The question here concerns ZnSnB4 (Pmmm): what pressure brings its lattice parameter a to 3.06 Å, give or take 0.01 Å? Calculations with r2SCAN, carried out in VASP, provide the answer. Runs can be made at 0, 4, 8 and 16 GPa, but not at values in between or beyond these.

The search opens with a run at 4 GPa, and the result is 3.08 Å.

The result up to this point is too high. It is known that pressure usually shortens the lattice parameters, so the setting has to be shifted accordingly, and with 16 GPa the calculation gives 3.03 Å.

The linear estimate based on the two most recent runs is about 8.8 GPa. Since 8 GPa is the nearest setting available, we calculate there and find 3.06 Å.

This lies within the tolerance of the target, so the search ends here.